Finding the right biaxial strain in the (010) plane for a chosen density in NiCu5Sn2 (Amm2)

At which biaxial strain in the (010) plane does the density of NiCu5Sn2 (Amm2) reach 9.71 g/cm³, to within 0.01 g/cm³? Calculations with LDA in SIESTA 5.4.2 can answer that. Here the choice is restricted: a run can be set up at -3, -2, -1 and 0 %, but nowhere else.

The first run, at -1 %, gives 9.78 g/cm³.

It is well established that stretching a crystal usually lowers its density. Given that the current value is too high, 0 % is the natural next choice, and it yields 9.72 g/cm³. Done: 0 % gives 9.72 g/cm³, which meets the target after two runs.